Target: a density of 6.453 g/cm³, within 0.200 g/cm³, among 12 crystals of space group Pm. Each candidate is calculated in turn with SevenNet-0 in SevenNet. Known values of the mean atomic mass for the candidates:

| candidate | mean atomic mass (u) |
|---|---|
| PtPb3Te2Se2 | 153.7 |
| CoPdSiGe | 66.5 |
| Co2Ni3Pd3Ge8 | 74.6 |
| CoPdSi | 64.5 |
| PdPt7Si7Ge | 108.8 |
| ZrHfTi2Si4 | 59.7 |
| In2SiGeO7 | 40.2 |
| MnZnCo2F8 | 32.5 |
| PdPt3Si3Ge | 106.1 |
| Zn2Hg2Te3Se | 124.2 |
| Zn4Te2SeS | 78.5 |
| Nb3Al5Co4 | 54.1 |

In crystals of space group Pm, earlier results link a higher mean atomic mass mostly to a higher density. This trend guides which candidate comes next.

We start with MnZnCo2F8, which gives 4.284 g/cm³. Since the value falls short of the target, CoPdSiGe follows, with a higher mean atomic mass (66.5 u) and a result of 7.925 g/cm³. Linear estimation from the last two results suggests a mean atomic mass near 52.8 u. Among the remaining crystals, Nb3Al5Co4 with 54.1 u is closest and gives 6.345 g/cm³. The result meets the target of 6.453 g/cm³ within tolerance, and the search ends with this crystal after three runs.